# The strain along [0001] under uniaxial stress that gives Se (P3_221) a chosen band gap

This entry records a search for the strain along [0001] under uniaxial stress at which Se (P3_221) attains a band gap of 0.27 eV to within 0.02 eV, using PBE+D3(BJ) in GPAW 26.7.0. Calculations for this entry are available only at -2, -1, 0, +1 and +2 %.

The opening run is made at 0 % and comes out at 0.42 eV. The value lies above the target. With only one point it is unclear in which direction to move, so the next run is at +2 %. It gives 0.21 eV.

A straight line through the last two runs reaches the target at about +1.4 %. The nearest available setting is +1 %, which gives 0.32 eV. Between the neighbouring settings +1 % and +2 % the result passes the target of 0.27 eV, but neither of them lands within the tolerance. The best available is +1 %, which gives 0.32 eV, and a straight line drawn between the two results meets the target at about +1.5 %.